Screening of crystals of three elements for a set maximum zone-centre phonon frequency without LO shift

Among 14 crystals of three elements, a crystal with a maximum zone-centre phonon frequency without LO shift of 386.23 cm⁻¹, within 20.00 cm⁻¹, is sought. Each maximum zone-centre phonon frequency without LO shift comes from a PBEsol calculation in the unnamed code, done one candidate after another.

Values of the volume per atom from earlier calculations are collected below for all candidates.

| candidate | structure | volume per atom (Å³) |
|---|---|---|
| TaGaN2 | P3m1 | 12.273 |
| Cd3HgSe4 | P3m1 | 28.324 |
| TiAl2Rh | P4/mmm | 14.552 |
| Zr3RuN4 | I4/mmm | 11.322 |
| In3As2P | Pmm2 | 27.242 |
| Al3Ru4Mo | I4/mmm | 13.511 |
| Hf4Si3Ge | P2/m | 17.302 |
| Ni2SbAs | P-6m2 | 15.390 |
| BaCaO2 | R-3m | 24.322 |
| Al3Ga2P5 | C2 | 20.334 |
| SnPbSe2 | R-3m | 27.335 |
| ZrNi4Cu | F-43m | 12.185 |
| GeSnAs2 | I-42d | 23.947 |
| ZnCd2Se3 | P3m1 | 26.137 |

Guiding the choice here is a trend from earlier results for crystals of three elements, in which a larger volume per atom mostly comes with a lower maximum zone-centre phonon frequency without LO shift.

1. Starting with In3As2P, the maximum zone-centre phonon frequency without LO shift comes out as 315.15 cm⁻¹.
2. Since the result is too low, GeSnAs2 is chosen for its smaller volume per atom (23.947 Å³). It gives 247.92 cm⁻¹.
3. With GeSnAs2, the result moved away from the target, against expectation from volume per atom. Other factors play a part, and the search goes on. Hf4Si3Ge follows, as its volume per atom of 17.302 Å³ is smaller and the last result was too low. The result is 351.90 cm⁻¹.
4. Using a straight line through the last two results, the target volume per atom is about 15.108 Å³. Among the remaining candidates Ni2SbAs is closest, at 15.390 Å³, and yields 290.33 cm⁻¹.
5. Contrary to the rule of thumb, the value for Ni2SbAs is further from the target, so more than volume per atom matters. The search proceeds. Zr3RuN4 follows, as its volume per atom of 11.322 Å³ is smaller and the last result was too low. The result is 581.15 cm⁻¹.
6. The last two results, joined by a straight line, suggest a volume per atom near 14.049 Å³. Next is TiAl2Rh (14.552 Å³), the closest remaining, with 388.50 cm⁻¹.

This matches the target of 386.23 cm⁻¹ within the tolerance, and after six runs the crystal sought has been found.